Searching films that contain lanthanum for a given minimum direct gap

Which of 8 films that contain lanthanum has a minimum direct gap of 0.91 eV, within 0.10 eV? The minimum direct gap is calculated with HSE06 in the unnamed plane-wave code, one candidate at a time.

Earlier calculations give the mean nearest-neighbour distance of each candidate:

```
candidate         crystal structure    film  mean nearest-neighbour distance (Å)
LaAs2(001)                   P2_1/c  20.3 Å                                2.666
La2SeNF(110)                   C2/m  15.1 Å                                2.452
La2MgHfO6(11-20)                R-3   5.7 Å                                2.058
LaBiO4(001)                    C2/c   4.1 Å                                2.128
LaZnPO(101)                  P4/nmm  10.9 Å                                2.353
LaNbO4(110)                    C2/c   9.8 Å                                1.935
LaTaO4(110)                  Cmc2_1  11.4 Å                                1.983
LaBiTeO2(100)                  I4mm   8.1 Å                                2.370
```

For films that contain lanthanum, earlier results link a larger mean nearest-neighbour distance to a smaller minimum direct gap in most cases, which helps pick the next candidate. The first candidate is LaZnPO(101), with a minimum direct gap of 1.84 eV. The last result is too high. A larger mean nearest-neighbour distance points to La2SeNF(110) (2.452 Å), which gives 3.08 eV. La2SeNF(110) breaks the rule of thumb by moving away from the target. The mean nearest-neighbour distance is not the only factor. The search continues from here. Since the value is too high, LaAs2(001) is tried next for its larger mean nearest-neighbour distance of 2.666 Å. It gives 0.90 eV. This is the crystal that was looked for, so the search ends.